The question here is which thickness of a film with (0001) faces gives CdSnO3 (R-3) an electron affinity of 5.127 eV, within 0.040 eV, and we settled it with PBEsol calculations in VASP. The available runs are restricted to 5, 10, 15 and 20 Å, and intermediate settings were not computed.

Starting at 5 Å, we obtain 4.162 eV. With the first run at an extreme setting giving too low a value, there was only one way to go, and 10 Å was run next, giving 4.815 eV.

The change was in the right direction but too small, and the next run, at 15 Å, goes further. It gives 5.000 eV. Since the value moved toward the target without reaching it, we went on to 20 Å, which yields 5.112 eV. This meets the target: at 20 Å the value is 5.112 eV, after four runs in total.